VWSi4 (Cmmm) with the strain along [100] under uniaxial stress varied to match a required uniaxial stress

We wanted to find the strain along [100] under uniaxial stress at which the uniaxial stress of VWSi4 (Cmmm) came to 1.95 GPa, within 0.40 GPa, and answered this with PBEsol calculations in VASP. Only -1, -0.5, +0.5 and +1 % were open to calculation, so the answer had to be chosen from among these values.

A first run was made at -0.5 %. It gave -2.23 GPa. Given a value that was too low, and given that more stretching needs more tensile stress, the search moved to +0.5 %. The calculation returned 2.16 GPa. This was within the tolerance of the target, and the search ended after two runs.